**On the biaxial strain in the (100) plane required for a prescribed strain normal to the plane of Y2GeO5 (C2/c)**

This section determines the biaxial strain in the (100) plane at which the strain normal to the plane of Y2GeO5 (C2/c) equals 0.8 % to within 0.2 %, using PET-OMat-S calculations in UPET 0.3.1. Only the settings -2.4, -1.2, +1.2 and +2.4 % are accessible to the calculations.

The initial run is made at -2.4 % and yields 1.6 %.
The current value is too high. It is known that a crystal that is stretched in a plane usually gets thinner across it. The search therefore moves to +1.2 %, which yields -0.8 %.
The straight line through the two most recent results meets the target at roughly -1.2 %. At -1.2 %, the nearest setting that can be used, the calculation gives 0.8 %.
The result is within the tolerance, so the search is complete after three runs.